Calculations with PBEsol in GPAW 26.7.0 are used to identify which of 15 crystals that contain caesium has a band gap of 3.75 eV, to within 0.20 eV. They are done one candidate at a time. The following table gives the formation energy of the candidates, as obtained in earlier calculations.

```
candidate             formation energy (eV/atom)
CsNaTa2O6 (P4/mmm)                       −2.5679
CsYO2 (P6_3/mmc)                         −2.7414
CsRbAu2Te2 (Pmm2)                        −0.6392
CsLaSi2O6 (P4/mmm)                       −2.4546
CsKInAgCl6 (F-43m)                       −1.4147
Cs4Sn4Br5Cl7 (Pm)                        −1.4358
CsRbAgBiBr6 (P4mm)                       −1.1904
Cs2CdPbH6 (Fm-3m)                        −0.0100
CsNaPb2I6 (P4/mmm)                       −1.0093
Cs2HF (R-3m)                             −1.4247
Cs2SiP2 (Ibam)                           −0.5253
Cs5RbI6 (P-3m1)                          −1.7084
Cs2Te (antifluorite)                     −1.0303
CsPbCl3 (Pnma)                           −1.5651
Cs2CdSe2O6 (R-3m)                        −1.3153
```

In earlier results for crystals that contain caesium, the formation energy and the band gap mostly move in opposite directions: a higher formation energy goes with a smaller band gap. This is used to select the next candidate. Starting with CsPbCl3, the band gap is found to be 3.13 eV. The result falls short of the target. The next candidate therefore has a lower formation energy: Cs5RbI6 (−1.7084 eV/atom), which gives 3.87 eV. This agrees with the target of 3.75 eV within the tolerance, which identifies the crystal sought after two runs.